### Worked exercise: finding the strain along [110] under uniaxial stress that gives Si (diamond) a chosen uniaxial stress

Problem: at which strain along [110] under uniaxial stress does the uniaxial stress of Si (diamond) reach 1.994 GPa, within 0.400 GPa? We answer this with calculations using LDA in ABINIT 10.8.3. Runs are possible only at the settings -2.4, -1.2, +1.2 and +2.4 %.

Start with a run at -2.4 %. This gives -4.114 GPa.

The value so far is too low. We know that more stretching needs more tensile stress. This tells us which side to search. The next setting is +1.2 %, and it gives 1.913 GPa. The value matches the target within the tolerance. The search is complete after two runs.